### Sr3SiO (Pnma): finding the thickness of a film with (001) faces that gives the wanted electron affinity

To find the thickness of a film with (001) faces at which the electron affinity of Sr3SiO (Pnma) comes to 1.54 eV, give or take 0.03 eV, I did a series of HSE06 runs in the unnamed code. I have 3.5, 7, 10.6 and 14.1 Å to choose from when setting up runs, and nothing in between.

I began with 14.1 Å and got 1.46 eV. The next run uses 7 Å and gives 1.60 eV. I chose it because the first run, made at the extreme setting, gave a result that was too low, so only settings on one side were left. The target lies between the results at 7 Å and 14.1 Å, so I tried 10.6 Å, in between. It gives 1.53 eV. This run meets the target. The answer is 10.6 Å, giving 1.53 eV.